**The shear modulus of crystals of space group F-43m: locating a match**

The task: find, among 13 crystals of space group F-43m, a crystal whose shear modulus equals 28.57 GPa to within 2.00 GPa. SevenNet-0 calculations in SevenNet 0.13.0 handle one candidate at a time.

The table below lists the volume per atom for each candidate, taken from earlier calculations.

| candidate | volume per atom (Å³) |
|---|---|
| CsRbGeF6 | 20.2 |
| NbCo4Mo | 12.5 |
| AlCu2Ru | 12.8 |
| TiNbRhMo | 15.9 |
| BeFeCoSi | 9.7 |
| ZrSiO4 | 24.0 |
| TiSiO4 | 20.9 |
| ZnAl4CuO8 | 9.8 |
| ScHfCo4 | 13.4 |
| InCu4Ag | 14.4 |
| TiNbCo4 | 12.5 |
| HfSiO4 | 23.3 |
| MgPt4Sn | 18.0 |

For crystals of space group F-43m, earlier results link a larger volume per atom mostly to a lower shear modulus. We pick candidates with this in mind.

A first calculation for AlCu2Ru yields 32.79 GPa.

Since the value is too high, we choose ScHfCo4, with a larger volume per atom of 13.4 Å³, and obtain 42.86 GPa.

Contrary to the rule, ScHfCo4 lands further from the target, so other factors besides the volume per atom matter. We continue. We need a larger volume per atom and take TiNbRhMo, with 15.9 Å³. It returns 28.07 GPa.

That matches the target 28.57 GPa within the tolerance, and the search stops at this crystal after three runs.